The search covers 13 crystals that contain tin for a band gap of 1.495 eV ± 0.100 eV. Each candidate is calculated separately with PBEsol in GPAW.

For each candidate, the mean nearest-neighbour distance is available from earlier calculations. The values are as follows.

| candidate | structure | mean nearest-neighbour distance (Å) |
|---|---|---|
| CuAu3Sn4 | P2/m | 2.73 |
| Nb3Ge4Sn | Pmm2 | 2.62 |
| KSnF3 | cubic perovskite | 2.51 |
| Li2MgSnS4 | Pc | 2.41 |
| SiSnSe2S2 | P1 | 2.23 |
| CsRbSnI6 | P4_2/mmc | 3.13 |
| TiSnO4 | I-4m2 | 1.99 |
| Sn3TeSe3S2 | R3 | 2.66 |
| AlSn3N | Pm-3m | 2.54 |
| Li2CdGe2Sn | R3m | 2.65 |
| BaZrTiSnO6 | F-43m | 2.16 |
| HgSn3Te3Se | Amm2 | 2.87 |
| Ti4PdPt3Sn4 | P-43m | 2.65 |

Earlier results for crystals that contain tin show that those with a larger mean nearest-neighbour distance mostly have a smaller band gap. This guides the choice of the next candidate. Candidate one, TiSnO4, yields 2.411 eV. The result is above target. Next is SiSnSe2S2, with a larger mean nearest-neighbour distance of 2.23 Å, giving 1.637 eV. To bring the value down, Li2MgSnS4 (mean nearest-neighbour distance 2.41 Å, so larger) is tried: 2.475 eV. The result for Li2MgSnS4 moved away from the target, against the rule of thumb. Mean nearest-neighbour distance is not the only factor. CuAu3Sn4 follows, chosen for its larger mean nearest-neighbour distance of 2.73 Å. Result: 0.000 eV. From a straight line through the last two points, the target lies at a mean nearest-neighbour distance of roughly 2.54 Å. AlSn3N, with 2.54 Å, comes closest and gives 0.000 eV. The value is too low. KSnF3, whose mean nearest-neighbour distance is smaller at 2.51 Å, gives 1.433 eV. The result lies within the tolerance, so the search stops at this crystal.